It is asked at which thickness of a film with (110) faces the surface energy of FeNi (P4/mmm) reaches 2.396 J/m², within 0.020 J/m². The question is answered by calculations with MACE-MPA-0 in MACE. The settings open to calculation are restricted to 3.5, 5.2, 7 and 8.7 Å.

The first run, at 8.7 Å, gives 2.576 J/m². A value that is too high was obtained in the first run, which used the end point of the range of settings. The remaining settings all lie on one side of it, and 7 Å is taken next. It gives 2.572 J/m². The change was in the right sense but insufficient. A run further on, at 5.2 Å, follows and yields 2.386 J/m². Since this falls within the tolerance, the search is complete, three runs having been made.